Suppose we need the density of BiFeO3 (R3c) to be 8.373 g/cm³, to within 0.005 g/cm³. At which strain along [0001] under uniaxial stress does that happen? Calculations with HSE06 in the unnamed code can tell us. Keep in mind that runs can only be done at the following settings: -1.5, -1, -0.5 and 0 %.

To begin, a run at 0 % yields 8.276 g/cm³.

So far the value is too low. Since stretching a crystal usually lowers its density, the next setting should lie on the side this points to, so we try -1 %. It gives 8.339 g/cm³.

Using a straight line through the two latest results, the estimate is about -1.54 %. The closest setting we can use is -1.5 %, and it yields 8.372 g/cm³.

Since this lies within the tolerance, no further runs are needed.